**A wanted volume per atom among crystals of space group R-3**

We calculate the volume per atom of 11 crystals of space group R-3 one after another, with r2SCAN in VASP 6.6.1, until one lands within 0.2 Å³ of 11.5 Å³.

The mean atomic mass of every candidate is already known:

| candidate | mean atomic mass (u) |
|---|---|
| CaHgC2O6 | 36.07 |
| Nb3RuO8 | 42.32 |
| LaMnO3 | 48.37 |
| Mg6TeSeO12 | 27.22 |
| W3SeO12 | 51.40 |
| KAlC2O6 | 18.61 |
| TiZnO3 | 32.25 |
| Ba2SrWO6 | 64.21 |
| ZnSnO3 | 46.42 |
| CoNiSe3 | 70.91 |
| NaLa2FeO6 | 45.26 |

In crystals of space group R-3, a higher mean atomic mass usually comes with a larger volume per atom, according to earlier results. The search relies on this.

The first calculation treats Nb3RuO8 and yields 10.7 Å³. The value is too low. Next comes LaMnO3, with a higher mean atomic mass of 48.37 u, and it gives 12.0 Å³. The last two results, joined by a straight line, call for a mean atomic mass near 46.04 u. Among the candidates left, ZnSnO3 at 46.42 u comes nearest and gives 11.5 Å³. The value falls within the tolerance, which makes this the crystal the search looks for.